This search targets a minimum direct gap of 7.24 eV (within 0.20 eV) among 9 crystals of two elements. I calculate candidates one by one with HSEsol in VASP. For the crystal structures, I relied on a prior relaxation performed with PBE. The mean atomic mass is already known for every candidate and is listed below.

| candidate | mean atomic mass (u) |
|---|---|
| KCl (rock salt) | 37.3 |
| CO2 (Fd-3m) | 14.7 |
| NaS (P-62m) | 27.5 |
| Al4C3 (R-3m) | 20.6 |
| SiO2 (Fd-3m) | 20.0 |
| GaP (zinc blende) | 50.3 |
| GeSe2 (I-42d) | 76.9 |
| TiO2 (Pbcn) | 26.6 |
| In2S3 (R-3c) | 65.2 |

Since earlier results for crystals of two elements mostly pair a higher mean atomic mass with a smaller minimum direct gap, I use the mean atomic mass to pick which candidate to try.

1. NaS is calculated first and gives 2.76 eV.
2. Since the value is too low, the next candidate should have a lower mean atomic mass. I take SiO2 (20.0 u), which yields 7.17 eV.

This crystal matches the target of 7.24 eV within the tolerance, so it is the one I was looking for. The search took two runs.